**Determination of the share of P replaced by Sb at which InP (wurtzite) attains a prescribed lattice parameter c**

Calculations with PBEsol, performed in the unnamed code, are used to find the share of P replaced by Sb that brings the lattice parameter c of InP (wurtzite) to 6.807 Å within 0.010 Å. Runs are possible at 0, 5.56, 12.5 and 25 % only, and no other settings were considered.

Starting at 25 %, the calculation yields 7.017 Å.

A value that was too high was obtained at the extreme setting used first, so that only one side of the range was left to be searched. The calculation with 12.5 % gave 6.903 Å.

Assuming a linear dependence between the last two points, the target would be reached at about 2.0 %. At 0 %, the nearest setting available, 6.810 Å is obtained.

The target of 6.807 Å is met at 0 %, where 6.810 Å is obtained.